### Finding the share of Ga replaced by Al at which Ga3SbAs2 (Imm2) reaches a set band gap

Using PBE in VASP 6.6.1, runs at several settings of share of Ga replaced by Al are made until the band gap of Ga3SbAs2 (Imm2) lies within 0.06 eV of 1.14 eV. At settings other than 0, 33.3, 50, 83.3 and 100 %, no runs are possible.

Run one is made at 0 % and gives 0.00 eV. Result of the first run: too low, at an extreme setting. That leaves the settings on one side only. Next: 33.3 %, which gives 0.25 eV. Right direction, too short a step: 83.3 % is tried next and gives 0.86 eV. The value moved toward the target without reaching it. Going further, to 100 %, gives 1.13 eV. Since this lies within the tolerance of the target value, no further runs are needed.